**Band gap of Sr2Ti3PbO9 (P4/mmm) as a function of pressure**

Here the band gap of Sr2Ti3PbO9 (P4/mmm) should come out at 1.83 eV, within 0.01 eV. The unknown is the pressure. We search for it with PBE runs in VASP. Only a fixed set of settings is allowed: 0, 4, 8 and 16 GPa.

We start at 8 GPa. The result is 1.91 eV. That is too high. One run cannot show which way to go, so we try a second setting, at 16 GPa. It gives 1.98 eV. From the last two runs, a linear estimate gives roughly -1.1 GPa. The closest setting we can use is 0 GPa. There the value is 1.83 eV. That lies within the tolerance. The search is complete after three runs.